The question addressed here is at which biaxial strain in the (0001) plane the in-plane stress of K2BrCl (R-3m) reaches 0.377 GPa, within 0.040 GPa, and calculations with Quantum ESPRESSO at the PBE level are used to answer it. In practice this question can only be addressed at -1.6, -0.8, +0.8 and +1.6 %, since these are the only settings at which runs are possible.

The opening run is made at -0.8 % and returns -0.190 GPa. The result so far was too low, and since more stretching needs more tensile stress, the next run used +0.8 %, which gave 0.181 GPa. The last two results, joined by a straight line, point to a setting of about +1.65 %. The nearest one, +1.6 %, gives 0.354 GPa. This lies within the tolerance, and the search ended there.